Runs with r2SCAN in the unnamed code are used to locate the thickness of a film with (11-20) faces at which the minimum direct gap of MgO (wurtzite) equals 3.859 eV, within 0.007 eV. Settings that can be run are limited to 6.6, 9.9, 13.2 and 16.5 Å.

Run 1, at 6.6 Å, gives 3.711 eV. The starting setting was the end of the available range, and its value was too low. The search can move in one direction only. Next: 9.9 Å, giving 3.791 eV.

Still short of the target. Next run further on, at 13.2 Å: 3.834 eV. Right direction, too short a step. Run at 16.5 Å: 3.858 eV. The target was 3.859 eV, and this result is within tolerance. Done.